This search covers 11 crystals that contain tin. The target is an effective electron mass of 0.648 mₑ, within 0.030 mₑ. We run TPSS in VASP 6.6.1 for one candidate at a time. Earlier calculations provide one more number per candidate, the band gap. See the table.

\begin{tabular}{lrr}
\hline
candidate & structure & band gap (eV) \\
\hline
SnSO3 & P2\_1/m & 2.9 \\
SnSiO4 & Imm2 & 3.0 \\
Mg2GeSn2O8 & C2/m & 1.8 \\
SnSiO4 & Pc & 2.7 \\
SnC & R3m & 0.6 \\
HfTiSn2O6 & Fm-3m & 1.8 \\
HfSnO3 & cubic perovskite & 1.8 \\
SnSiO4 & P2\_1/c & 2.2 \\
Y4Ti3SnO14 & R-3m & 3.1 \\
Na2SnCl6 & Fm-3m & 2.6 \\
Sn3N4 & I-43d & 0.3 \\
\hline
\end{tabular}

Which candidate comes next? For crystals that contain tin, earlier results help. A larger band gap there mostly means a larger effective electron mass.

1. Candidate 1 is Mg2GeSn2O8. We get an effective electron mass of 0.288 mₑ.
2. This is too low. So we pick a crystal with a larger band gap: Na2SnCl6, with 2.6 eV. It gives 0.492 mₑ.
3. The result is too low, so we go to a larger band gap. The next candidate is SnSO3 (band gap 2.9 eV). We get 0.621 mₑ.

This matches the target of 0.648 mₑ. The search ends here.